# Identifying, among films that contain phosphorus, a crystal with a specified ionisation energy

The aim here is to identify, among 8 films that contain phosphorus, a crystal whose ionisation energy equals 5.230 eV within 0.040 eV. Candidates are calculated one after another with PW91 in GPAW. The structures used here are those obtained from a previous relaxation with PBE. The band gap of each candidate is known from earlier calculations and is listed below.

```
candidate            crystal structure                    film  band gap (eV)
In2AsP(11-20)                      R3m                   6.4 Å          0.630
In2SbP(110)                          –  8 Å, Sb at the surface          0.624
Al5Ga5In5As9P6(010)                  –  10 Å, P at the surface          0.833
Al4Ga6Sb5P5(11-20)                   –   9 Å, P at the surface          0.535
K4ZnP2(11-20)                     R-3m                  14.2 Å          0.456
ScPO4(110)                    I4_1/amd                   9.4 Å          4.083
AlIn2AsP2(11-20)                  P3m1                  10.4 Å          1.146
GaInAsP(010)                        Cm                   4.1 Å          1.750
```

For films that contain phosphorus, earlier results suggest that a larger band gap usually accompanies a higher ionisation energy, and the candidates are chosen with this in mind. The first candidate is In2SbP(110), for which the ionisation energy comes out as 4.332 eV. The result lies below the target. A candidate with a larger band gap is therefore selected, namely GaInAsP(010), at 1.750 eV, and its calculation yields 5.245 eV. This crystal is therefore the one sought, and the search ends.